# Finding the strain along [010] under uniaxial stress at which Ge2SiN4 (Pm) reaches a set density

Sought is the strain along [010] under uniaxial stress that brings the density of Ge2SiN4 (Pm) to 4.660 g/cm³, to within 0.006 g/cm³, as calculated with PET-OMAD-S in UPET 0.3.1. Runs can be done only at -1, 0, +1 and +2 %.

Starting at 0 %, the result is 4.643 g/cm³.
The value so far is too low. Since stretching a crystal usually lowers its density, the next setting is −1 %, which gives 4.671 g/cm³.
Between the neighbouring settings −1 % and 0 % the result passes the target of 4.660 g/cm³, yet both miss the tolerance. So the search ends without a match. −1 % comes closest with 4.671 g/cm³, and a straight line between the two points gives about −0.6 % for the target.